We look for the biaxial strain in the (001) plane that brings the band gap of Rb2GeSe3 (C2/m) to 2.01 eV, with a tolerance of 0.01 eV, using LAK calculations in VASP 6.6.1. Each crystal structure was first relaxed with PBEsol, and the calculations were then performed on the relaxed structures. The set of available settings is limited to -1.5, 0, +1.5 and +3 %.

The first run, at 0 %, gives 1.97 eV. The value is too low. A second run, at +3 %, is needed to see which direction helps, and it gives 2.04 eV. A linear estimate from the last two runs puts the target at about +1.7 %. The nearest setting we can use is +1.5 %, giving 2.00 eV. The target of 2.01 eV is met within the tolerance, and the search ends here.